The aim is to find the biaxial strain in the (001) plane at which the net spin moment per atom of MnFe2 (Fmmm) reaches 1.56 μB, within 0.01 μB. Calculations with PBEsol in VASP are used to answer this. Calculations are available only at the settings -4.5, -3, -1.5 and 0 %.

At −4.5 %, the first calculation yields 1.53 μB. The result of the first run, made at an end of the range, is too low. Only settings on one side are left, and −1.5 % comes next, giving 1.59 μB. A linear estimate from the last two results places the target near −3.0 %. The closest setting that can be used is −3 %, and it yields 1.56 μB. That result is within the tolerance, and the search is complete after three runs.